The question here is at which strain along [111] under uniaxial stress the isotopically pure lattice thermal conductivity at 300 K of InP (zinc blende) reaches 70.83 W/(m K), within 0.10 W/(m K). We answer it with PET-MAD-S 1.6 calculations in UPET. Only the settings -1.5, -1, -0.5 and 0 % can be computed, and the search is restricted to these values.

The first run, at −1.5 %, gives 70.05 W/(m K).

Since the first run, at the very edge of the range, fell short of the target, the search could only move one way. The run at −0.5 % followed and returned 70.88 W/(m K).

This meets the target of 70.83 W/(m K) within the tolerance, so no further runs are needed.